Calculations with PBEsol in Quantum ESPRESSO 7.5 locate the pressure at which the Grüneisen parameter of Au (fcc) comes to 2.75, accepting a deviation of 0.02. We compute this quantity only at 0, 3, 6 and 12 GPa.

A first calculation at 0 GPa gives 3.18. The search starts at one end of the range, where the value turns out too high. The remaining settings all lie on one side, and the run with 3 GPa returns 3.03. A straight line through the last two runs reaches the target at about 8.6 GPa. The nearest available setting, 6 GPa, gives 2.91. A linear estimate from the last two runs puts the target near 10.0 GPa, so we run at 12 GPa, the closest available setting, and obtain 2.75. With this value inside the tolerance around the target of 2.75, the search concludes.